This section determines the biaxial strain in the (001) plane for which Nb2W2Mo (C2/m) attains a density of 13.86 g/cm³, to within 0.02 g/cm³, using LDA calculations in GPAW. Only the settings -3, -2, -1 and 0 % are available for the runs.

At 0 %, the first run gives a value of 13.61 g/cm³. Stretching a crystal usually lowers its density, as is known from physics. With the current value too low, this fixes the side on which the next setting lies, and -1 % was therefore run. Its result was 13.72 g/cm³. Drawing a straight line through the last two runs places the target near -2.3 %. The closest setting that can be used is -2 %, and there the result is 13.82 g/cm³. Since the target has not yet been reached but the direction is correct, the next calculation goes further, to -3 %, and gives 13.93 g/cm³. The search ends without a setting that meets the target of 13.86 g/cm³. It lies between the results of -3 % and -2 %, two neighbouring settings, and neither is close enough. The nearer one is -2 %, which gives 13.82 g/cm³. Joining the two results by a straight line, one would expect to reach the target at about -2.4 %.